**Mean nearest-neighbour distance of Si4SnC5 (Imm2) as a function of biaxial strain in the (001) plane**

Task: find the biaxial strain in the (001) plane at which Si4SnC5 (Imm2) has a mean nearest-neighbour distance of 1.9221 Å, give or take 0.0007 Å. Each run uses GFN1-xTB in tblite. Only a fixed set of settings is allowed: -1, -0.5, 0, +0.5 and +1 %.

Run one, at -0.5 %, returns 1.9200 Å.

The current value is too low. It is known that stretching a crystal usually moves its atoms apart. This points towards 0 %, which gives 1.9233 Å. Here no setting is good enough. The target, 1.9221 Å, lies between the results for -0.5 % and 0 %, which are neighbours. Both are outside the tolerance. Of the two, 0 % comes closest with 1.9233 Å. Interpolating linearly, the target would be reached at about -0.18 %.